Using r2SCAN in GPAW 26.7.0, we search for the strain along [100] under uniaxial stress at which the minimum direct gap of TaTlS3 (Pnma) equals 0.78 eV to within 0.01 eV. Here the choice is limited: a run can be performed at 0, +0.75, +1.5 and +2.25 %, and at no other setting.

The first run, at 0 %, gives 0.75 eV. A value that is too low at an end of the range tells us which way to go, since settings exist on one side only. The next step is +1.5 %, and this run gives 0.81 eV. The straight line through the two most recent runs crosses the target at about +0.75 %. Taking the closest available setting, +0.75 %, we find 0.78 eV. That falls within the tolerance, so no further runs are needed, and the search is complete after three runs.